### Determination of the strain along [001] under uniaxial stress at which Al2GaB2N5 (Cm) attains a given minimum direct gap

At what strain along [001] under uniaxial stress does the minimum direct gap of Al2GaB2N5 (Cm) come to 2.925 eV? A result within 0.005 eV is accepted, and each run is made with PBEsol in VASP 6.6.1. Calculations can be carried out at the following settings only: -2, -1, 0, +1 and +2 %.

A starting value of 2.950 eV is obtained at 0 %. This is too high, and from a single run the direction of the next step cannot be known. A second run is therefore made at −2 %, giving 2.898 eV. A straight line through the last two runs reaches the target at about −1.0 %. The nearest available setting is −1 %, which gives 2.923 eV. This is within the tolerance, and the search is ended.